## Screening crystals of space group Imm2 by formation energy

Which of 12 crystals of space group Imm2 has a formation energy of -0.18 eV/atom, within 0.02 eV/atom? We calculate the formation energy one candidate at a time with PBEsol in VASP 6.6.1. Earlier calculations provide the mean nearest-neighbour distance of each candidate, listed below.

\begin{tabular}{lr}
\hline
candidate & mean nearest-neighbour distance (Å) \\
\hline
Cd2HgSeS2 & 2.55 \\
Al2GaSb2As & 2.53 \\
Al2CoNi2 & 2.39 \\
Al4GaP5 & 2.36 \\
AlGa2P2N & 2.16 \\
TaNbCrN3 & 2.10 \\
NbCrWN3 & 2.07 \\
Ge2SnTeS2 & 2.68 \\
PdRh3 & 2.67 \\
ZnCd2Te3 & 2.69 \\
Al2Ga3Sb4As & 2.60 \\
In3Sb2As & 2.70 \\
\hline
\end{tabular}

For crystals of space group Imm2, earlier results show that the formation energy mostly rises with the mean nearest-neighbour distance, with a larger mean nearest-neighbour distance giving a higher formation energy. This steers the search. The search begins with TaNbCrN3. Its formation energy is -0.96 eV/atom. The result is too low, so we move to a crystal with a larger mean nearest-neighbour distance: In3Sb2As, with 2.70 Å. It gives -0.10 eV/atom. A linear estimate from the last two results suggests a mean nearest-neighbour distance of roughly 2.64 Å. The closest remaining candidate is PdRh3, with 2.67 Å, whose calculation yielded 0.11 eV/atom. Against the rule of thumb, PdRh3 takes us further from the target. The mean nearest-neighbour distance is clearly not all that counts, and we go on. We are above the target and move to a smaller mean nearest-neighbour distance: Al2CoNi2, at 2.39 Å, yields -0.26 eV/atom. To bring the value up, we take Al2GaSb2As, a crystal with a larger mean nearest-neighbour distance of 2.53 Å. The result is -0.18 eV/atom. With this result the crystal matches -0.18 eV/atom, and the search stops after five runs.